This section searches for the strain along [100] under uniaxial stress that gives KCu4Se3 (P4/mmm) a volume per atom of 20.644 Å³, with a tolerance of 0.020 Å³. All runs use MACE-MPA-0, as implemented in MACE. Calculations are available only at -1.2, 0, +1.2 and +2.4 %.

At 0 %, the first run yields 20.374 Å³.

So far the value is too low. The next setting, +2.4 %, is chosen on the side indicated by the fact that stretching a crystal usually gives it more volume, and it gives 20.639 Å³. The result lies within the tolerance, so the search stops here.